The aim is to find, among 11 crystals that contain gallium, one whose shear modulus is 18 GPa within 3 GPa. Candidates are done one at a time, with PET-OMat-S in UPET.

The table below gives the mean nearest-neighbour distance of each candidate, taken from earlier calculations.

| candidate | mean nearest-neighbour distance (Å) |
|---|---|
| Al3GaB2AsP5 (Cm) | 2.1625 |
| Ga4In4SbAs7 (Amm2) | 2.5710 |
| Ga2InSbAs2 (P3m1) | 2.5859 |
| AlGaBi2 (R3m) | 2.7979 |
| Sc3Ga2N5 (Immm) | 2.1736 |
| Al5Ga3In2Sb10 (Pm) | 2.7092 |
| Ga2AsP (P3m1) | 2.4165 |
| GaInBAs3 (Imm2) | 2.3655 |
| Ta3Ga2Mo3C4 (P3m1) | 2.2591 |
| GaInBiP (Pmm2) | 2.5788 |
| Y2AlGaPd8 (Cmmm) | 2.6398 |

Among crystals that contain gallium, those with a larger mean nearest-neighbour distance mostly have a lower shear modulus. Earlier results show this. The search uses it.

Al3GaB2AsP5 goes first and gives 58 GPa.

That is too high. The next candidate has a larger mean nearest-neighbour distance. It is Ga2AsP, at 2.4165 Å, and it gives 42 GPa.

Joining the last two results with a straight line gives a target mean nearest-neighbour distance of about 2.7975 Å. Next is AlGaBi2, the closest left at 2.7979 Å. It gives 21 GPa.

This is the crystal that was sought. The search ends.